### Worked exercise: screening crystals that contain gallium for a given volume per atom

Out of 13 crystals that contain gallium, the aim was to find one with a volume per atom of 23.312 Å³, allowing 0.100 Å³. Candidates were calculated one after another with GFN1-xTB in tblite 0.8.0.

Before any runs were made, the mean atomic mass of every candidate was available, and the table listed it.

| candidate | structure | mean atomic mass (u) |
|---|---|---|
| Al4Ga4As3P5 | Cm | 47.9 |
| Ga3In2AsP4 | Imm2 | 63.8 |
| AlGaInAsP2 | Cm | 58.1 |
| Ga3InAsP3 | P3m1 | 61.5 |
| Ga4SbAs2P | R3m | 72.7 |
| AlGaIn4P6 | P3m1 | 61.8 |
| Al3GaIn4As2P6 | Pm | 59.1 |
| Al3Ga2InAs2P4 | P1 | 50.7 |
| Ga4SbAs2P | Pm | 72.7 |
| Ga5In2As7 | R3m | 78.8 |
| Al2GaBAs4 | P-42m | 54.3 |
| Ga2In2As3P | R3m | 78.1 |
| Al2GaInP4 | P3m1 | 45.3 |

For crystals that contain gallium, earlier results indicated that a higher mean atomic mass mostly went with a larger volume per atom. We used this to choose among the candidates.

A first run was made for Al2GaInP4, giving 22.834 Å³. Since the value was below the target, the search moved to a higher mean atomic mass with Al4Ga4As3P5, at 47.9 u, which gave 22.101 Å³. The calculation for Al4Ga4As3P5 moved the result away from the target. The rule of thumb had not held here, so mean atomic mass could not be the whole story, and we went on. Since the value was below the target, the search moved to a higher mean atomic mass with Al3GaIn4As2P6, at 59.1 u, which gave 24.045 Å³. Treating the last two results as lying on a straight line suggested a mean atomic mass of about 54.9 u, so Al2GaBAs4, with 54.3 u, was calculated next, yielding 19.817 Å³. A straight line through the last two results put the target at a mean atomic mass of about 58.3 u. Of the remaining candidates, AlGaInAsP2 came nearest, at 58.1 u, and gave 23.226 Å³. This crystal fell within the tolerance, so the search was complete after five runs.